Question: which pressure brings the density of Ba3SrNb2O9 (P6_3/mmc) to 5.682 g/cm³, within 0.020 g/cm³? Method: CHGNet 0.3.0 in the chgnet package. The settings that can be computed are 0, 2, 4 and 6 GPa.

The first run, at 0 GPa, gives 5.312 g/cm³.

A value that is too low calls for a change of setting. It is known that pressure raises the density. This points to 4 GPa. With 4 GPa, the value is 5.557 g/cm³.

By a straight line through the last two results, the target lies at about 6.0 GPa. 6 GPa is the nearest setting that can be used. It gives 5.672 g/cm³.

The search ends here, after three runs. The result is within the tolerance.